The question is simple to state: what biaxial strain in the (100) plane gives BaCaZrHfO6 (I-4) an in-plane stress of -1.710 GPa, to within 0.300 GPa? Calculations with r2SCAN in VASP provide the answer. The settings at which I am able to carry out runs are -1, -0.5, +0.5 and +1 %.

At +1 % the calculation gives 3.308 GPa.

My result is too high at this point. Since more stretching needs more tensile stress, the next setting should be +0.5 %. It gives 1.693 GPa.

From the last two runs, a straight line suggests about -0.55 %. I take -0.5 %, the nearest available setting, which gives -1.764 GPa.

That is close enough to the target of -1.710 GPa, and I stop after three runs.